**Which of the crystals that contain bismuth has the Young's modulus we want?**

Calculations with PBEsol in the unnamed plane-wave code are made one candidate at a time, to find which of 10 crystals that contain bismuth has a Young's modulus of 147.07 GPa, within 4.00 GPa.

For every candidate, the formation energy is known from previous calculations:

```
candidate          formation energy (eV/atom)
FeBi2 (I4/mcm)                         0.2771
CaMgBiF (P4/nmm)                      -1.7594
LaBiO4 (C2/c)                         -2.0355
Ga2InBi2P (P3m1)                       0.0477
Bi2Se3 (P-3m1)                        -0.3707
Lu2BiN (P4/nmm)                       -1.3010
YBi3Se2O4 (Amm2)                      -1.5498
BaSrBiCl (P4/mmm)                     -1.5185
TaNbBi2O8 (P2)                        -2.2256
Ba2FeBiO6 (Fm-3m)                     -1.9638
```

A useful pattern holds for crystals that contain bismuth in earlier results: a higher formation energy mostly comes with a lower Young's modulus.

First up is BaSrBiCl, with a result of 40.49 GPa.

To bring the value up, a crystal with a lower formation energy is chosen: TaNbBi2O8, at -2.2256 eV/atom. It gives 148.02 GPa.

That meets the target: TaNbBi2O8 gives 148.02 GPa, after two runs in all.